## Locating a target value of maximum zone-centre phonon frequency without LO shift among crystals that contain niobium

The aim of this search is to identify, among 14 crystals that contain niobium, one whose maximum zone-centre phonon frequency without LO shift equals 222.31 cm⁻¹ to within 20.00 cm⁻¹. Each candidate was calculated individually with UPET at the PET-OMAD-S level.

The following table gives the known mean atomic mass for every candidate.

| candidate | mean atomic mass (u) |
|---|---|
| NbW4 (R-3m) | 166 |
| NbVCN (P3m1) | 42 |
| Ti2Nb3CN4 (Immm) | 44 |
| TaNbRuN3 (Amm2) | 69 |
| Ta2NbW2C5 (C2/m) | 88 |
| HfNbWC3 (P3m1) | 82 |
| TaNbAs2 (Pm) | 106 |
| NbWSi4 (Cmme) | 65 |
| NbAgSi2 (P4/nmm) | 64 |
| HfNbCN (P4/mmm) | 74 |
| TiTa2Nb2C5 (Cm) | 66 |
| Ta2NbW3 (Cmmm) | 168 |
| Nb2PNO (P2/m) | 49 |
| TaNb2WC2 (P3m1) | 96 |

Among crystals that contain niobium, a higher mean atomic mass has in earlier results mostly gone with a lower maximum zone-centre phonon frequency without LO shift. The selection of candidates was guided accordingly.

The first candidate is NbAgSi2, for which the maximum zone-centre phonon frequency without LO shift comes out at 336.48 cm⁻¹.

This is too high, so a crystal with a higher mean atomic mass was chosen next: HfNbWC3, with a mean atomic mass of 82 u. It gives 675.10 cm⁻¹.

The result for HfNbWC3 moved away from the target, contrary to the rule of thumb, so the mean atomic mass is evidently not the only factor. Being above the target, this result points to a higher mean atomic mass. Ta2NbW3, with 168 u, was therefore calculated next and gives 208.72 cm⁻¹.

This crystal is therefore the one sought, and the search ends here.